The strain along [1-100] under uniaxial stress at which the band gap of SiC (R3m) reaches 1.82 eV, within 0.01 eV, is sought by calculations with PBEsol in Quantum ESPRESSO 7.5. Only the settings 0, +1.2, +2.4 and +3.6 % are available for runs.

A value of 1.62 eV results from the initial run at +3.6 %. The first run was made at one end of the available settings, and its value was too low. Only settings on one side remain, so +2.4 % was run next. It gave 1.73 eV.

A linear estimate from the last two runs places the target at about +1.4 %. The run is made at +1.2 %, the nearest available setting, and gives 1.82 eV. This is within the tolerance, and the search ends after three runs.